### Tuning the width of the top valence band of CuI (zinc blende) by isotropic strain

The question here is the isotropic strain at which the width of the top valence band of CuI (zinc blende) comes to 1.62 eV, within 0.02 eV. It is answered by calculations with PBE in the unnamed code. Calculations can be done at -3, -2.5, -2, -1.5, -0.5, 0, +0.5, +1.5, +2, +2.5 and +3 % and at no other setting.

The search begins at +2.5 %, with a result of 1.23 eV. The result falls short of the target, and a single run gives no direction. A second run at +0.5 % yields 1.42 eV.

The last two runs, joined by a straight line, point to about -1.61 %. At -1.5 %, the nearest setting available, the result is 1.63 eV. With this value the target of 1.62 eV is met, and no further run is needed.